Our task is to find the share of Co replaced by Rh at which Co2Ru (CdI2 type) has a lattice parameter a of 2.6538 Å, within 0.0040 Å. We shall do this by running PBEsol calculations in VASP 6.6.1. Runs are possible at 0, 25, 50, 75 and 100 %, and at no other settings in between or beyond these.

Starting at 75 %, we obtain 2.6469 Å. Since the result is too low and one point tells us nothing about the direction, we add a run at 50 %. This gives 2.6229 Å. We moved in the wrong direction. Going to the other side, at 100 %, gives 2.6660 Å. So no available setting is close enough. The target of 2.6538 Å lies between the results of the neighbouring settings 75 % and 100 %, both outside the tolerance. We report 75 % as the closest, with 2.6469 Å, and note that a straight line between the two results reaches the target at about 84 %.